At what pressure does LuHfAlO5 (Amm2) reach a lattice parameter c of 10.33 Å, to within 0.01 Å? To find out, we run MACE-MPA-0 calculations in MACE at several settings. The set of settings that can be run is fixed to 0, 2, 4 and 6 GPa.

To begin, we calculate at 4 GPa. The result is 10.29 Å.

The current result is too low. It is known that pressure usually shortens the lattice parameters, so the search continues with 2 GPa. This gives 10.33 Å. Since the value is within the tolerance, the workflow stops at this point.